Calculations with SevenNet-l3i5 in SevenNet determine at which share of K replaced by Cs the mean nearest-neighbour distance of KBr (CsCl type) comes to 3.761 Å within 0.020 Å. The available settings are limited to 0, 25, 50, 75 and 100 %.

The first run, at 0 %, gives 3.501 Å. Since the first run starts from the edge of the range and gives too low a value, the search can only move one way. The run with 50 % follows and gives 3.681 Å. A straight line through the last two runs reaches the target at about 72 %. The nearest available setting is 75 %, which gives 3.748 Å. The search therefore ends after three runs, since the result falls within the tolerance.